Here is how I searched 8 crystals of space group Fm-3c for a density of 7.691 g/cm³, to within 0.040 g/cm³. Each candidate was calculated separately with PBEsol in VASP 6.6.1. Here are the candidates with their mean atomic mass, which I had beforehand:

| candidate | mean atomic mass (u) |
|---|---|
| CsCd13 | 113.87 |
| NaZn13 | 62.35 |
| MgZn13 | 62.45 |
| KZn13 | 63.50 |
| KCd13 | 107.17 |
| LiZn13 | 61.21 |
| SrZn13 | 66.97 |
| NaCd13 | 106.02 |

Among crystals of space group Fm-3c, a higher mean atomic mass has mostly gone with a higher density in earlier results. I let that steer which candidate to try.

I started with KCd13, whose density came out at 7.736 g/cm³.

The result exceeded the target, and a candidate with a lower mean atomic mass was chosen, SrZn13 at 66.97 u. This gave 7.136 g/cm³.

The last two points, on a straight line, suggest a mean atomic mass of about 104.16 u. Among those left, NaCd13 is nearest with 106.02 u. It came out at 7.713 g/cm³.

So this one fits, and I did not need to look further.